Finding a match for a given maximum zone-centre phonon frequency without LO shift in crystals of space group R3m

Task: find which of 12 crystals of space group R3m has a maximum zone-centre phonon frequency without LO shift of 1115.2 cm⁻¹, within 20.0 cm⁻¹. The maximum zone-centre phonon frequency without LO shift is calculated for one candidate at a time, with MACE-MPA-0 in MACE 0.3.16. The candidates and their mean nearest-neighbour distance, as found in earlier calculations, are as follows.

```
candidate,mean nearest-neighbour distance (Å)
GaAlSb2,2.69
Mg3GaAu3Sb,2.75
Al5As2P3,2.40
Al4AsP3,2.39
B5As2P3,1.99
Al4AsP2N,2.22
Al4As3P,2.44
Ga5As2P3,2.41
Cd2SeS,2.61
MgAl3GaCuO8,1.95
SiGe2Pb,2.50
ZrAlIn2BO6,1.86
```

In earlier results for crystals of space group R3m, mean nearest-neighbour distance and maximum zone-centre phonon frequency without LO shift mostly move in opposite directions. A larger mean nearest-neighbour distance points to a lower maximum zone-centre phonon frequency without LO shift. The next candidate is picked on that basis. Start: Al4AsP3, with a maximum zone-centre phonon frequency without LO shift of 445.7 cm⁻¹. The result is below target. We move to a smaller mean nearest-neighbour distance and pick MgAl3GaCuO8 (1.95 Å). Result: 703.5 cm⁻¹. Too low, so we look for a smaller mean nearest-neighbour distance. ZrAlIn2BO6 has 1.86 Å. It gives 1116.1 cm⁻¹. This is the crystal that was looked for. The search ends after three runs.